Which of 13 crystals of space group C2/m has a band gap of 5.172 eV, within 0.100 eV? We calculate the band gap for one candidate at a time with rSCAN in VASP. Before the calculations, each structure was relaxed using PBE.

The mean atomic mass of every candidate is already known and is listed below.

```
candidate   mean atomic mass (u)
Zr2Si3GeN8                 32.24
In2Si2O7                   36.16
V2Cu2O7                    31.00
SrHfAu8Sb4                166.35
Si2Pb                      87.79
Pb5Te4Se                  162.54
Pb2AsPS6                   71.27
MgCdSe2O8                  35.22
ZnPb5Se2S4                115.63
MnFeNi2                    57.04
Hf6TaC7                    95.43
Al5Co2Rh3                  56.15
MgSiO3                     20.08
```

Earlier results for crystals of space group C2/m show that those with a higher mean atomic mass mostly have a smaller band gap. This guides the choice of the next candidate.

For Al5Co2Rh3, the first candidate, the calculation gives 0.000 eV. Since the value is below the target, the next choice is V2Cu2O7, whose mean atomic mass is lower at 31.00 u. The result is 1.292 eV. The result falls short of the target. We pick a crystal with a lower mean atomic mass, MgSiO3 at 20.08 u, and obtain 5.119 eV. The result matches the target of 5.172 eV, so this is the crystal sought. The search ends after three runs.